# Matching a required band gap within a set of crystals that contain indium

Target: a band gap of 0.952 eV, within 0.040 eV, among 15 crystals that contain indium. Each candidate is calculated with r2SCAN+D3(BJ) in GPAW 26.7.0, one after the other. Before these calculations, all structures had been relaxed with PBE+D3(BJ).

The table below gives the known mean atomic mass for every candidate.

```
candidate	mean atomic mass (u)
In4SeS3 (P3m1)	79
InTe (P6_3/mmc)	121
Ga6In2Se5S3 (P3m1)	71
InSe (P-6m2)	97
GaInSe2 (P-6m2)	86
In2SeS (P3m1)	85
GaIn3Se4 (Pm)	91
GaInSe2 (C2/m)	86
InTe (R3m)	121
Ga2In6Se5S3 (Pm)	82
GaInS2 (Pm)	62
GaInTeSe (P3m1)	98
Ga3InS4 (P3m1)	57
GaInTe2 (Pm)	110
GaInSe2 (Pm)	86
```

Among crystals that contain indium, a higher mean atomic mass mostly goes with a smaller band gap, according to earlier results. This guides the choice of candidates.

For Ga3InS4, the first candidate, the result is 1.671 eV.

Too high. The next candidate, GaIn3Se4, has a higher mean atomic mass of 91 u and gives 0.704 eV.

Linear estimate from the last two results: a mean atomic mass of about 82 u. Nearest candidate left: Ga2In6Se5S3, with 82 u, giving 0.962 eV.

That is within the tolerance, which ends the search with this crystal.